The goal is a mean nearest-neighbour distance of 2.484 Å for Si3Ge7 (R3m), within 0.001 Å, by adjusting the biaxial strain in the (11-20) plane. The runs below were done with GFN1-xTB in tblite. Runs can be set up at -0.5, 0, +0.5 and +1 %, but not at any setting other than these.

I started at 0 %, which gives 2.476 Å. Here it helps to recall that stretching a crystal usually moves its atoms apart. The value is currently too low, so the next run uses +1 % and gives 2.484 Å. This result is close enough to 2.484 Å, and the search ends after two runs.